Picking from crystals of space group Fm-3m by transverse speed of sound

I look for a transverse speed of sound of 1.695 km/s, within 0.080 km/s, among 8 crystals of space group Fm-3m. The calculations are done with RPBE in SIESTA, one crystal at a time.

I start from the mean nearest-neighbour distance of the candidates, which is known from earlier calculations:

\begin{tabular}{lr}
\hline
candidate & mean nearest-neighbour distance (Å) \\
\hline
Ba2NbAlO6 & 2.18 \\
Ba2TaAlO6 & 2.18 \\
Cs2LiLaCl6 & 2.95 \\
Rb2CdHgF6 & 2.47 \\
HfNbCl6 & 2.47 \\
TiNbCl6 & 2.43 \\
Cs2LaAgCl6 & 3.04 \\
Cs2NaLaCl6 & 3.05 \\
\hline
\end{tabular}

Earlier results for crystals of space group Fm-3m show that those with a larger mean nearest-neighbour distance mostly have a lower transverse speed of sound. I use this to guide my choice.

The first candidate is TiNbCl6. It gives 3.174 km/s.

The result is too high. The next candidate should have a larger mean nearest-neighbour distance, so I take Cs2LiLaCl6, with 2.95 Å, and obtain 1.634 km/s.

The result lies within the tolerance of the target, which makes this the crystal I wanted.